# Tuning the minimum direct gap of Cd4TeSe3 (P3m1) by strain along [0001] under uniaxial stress

Goal: find the strain along [0001] under uniaxial stress at which Cd4TeSe3 (P3m1) has a minimum direct gap of 0.88 eV, within 0.02 eV. We use HSE06 calculations in VASP. The structures used here come from an earlier relaxation with r2SCAN. The data set covers -3, -1.5, 0, +1.5 and +3 % and no other settings.

We start at 0 %. This gives 0.97 eV. This is above the target, and the direction is not yet known. The next run is at +1.5 % and gives 0.89 eV. This is within the tolerance. The search ends here.